Biaxial strain in its plane as a handle on the minimum direct gap of Bi5SbS9 (single layer)

We look for the biaxial strain in its plane at which Bi5SbS9 (single layer) has a minimum direct gap of 1.050 eV, within 0.010 eV, using PBEsol in VASP 6.6.1. Keep in mind that runs can be done only at 0, +1, +2 and +3 %.

At +3 %, the first result is 0.775 eV. Since the first run already used a setting at the edge of the range and gave too low a value, only one direction is left. The run with +2 % gives 0.854 eV. A linear estimate from the last two runs puts the target near -0.5 %. We run at 0 %, the closest setting available, and get 1.053 eV. The result lies within the tolerance, and the search is done after three runs.